The aim of this series of runs is to find the biaxial strain in the (0001) plane at which the mean nearest-neighbour distance of Si3Ge (R3m) reaches 2.4013 Å, within 0.0010 Å. Each run is a PBE calculation in GPAW 26.7.0. Because runs are possible only at 0, +1.5, +3 and +4.5 %, any setting outside this list lies beyond what the data set can address.

At 0 %, the starting point, the calculation yields 2.3836 Å. The value so far was too low, and since stretching a crystal usually moves its atoms apart, the search moved to +1.5 %, which gave 2.3970 Å. Since the last change helped but did not go far enough, the next calculation is placed at +4.5 %, beyond the previous setting. It gives 2.4055 Å. A linear estimate from the last two runs places the target near +3.0 %, so the next run is made at the nearest available setting, +3 %. It yields 2.4039 Å. Between the neighbouring settings +1.5 % and +3 % the result passes the target of 2.4013 Å, but neither of them lands within the tolerance, and no setting satisfies the search. The nearest result belongs to +3 %, with 2.4039 Å. Interpolating linearly between the two gives an estimate of about +2.4 %.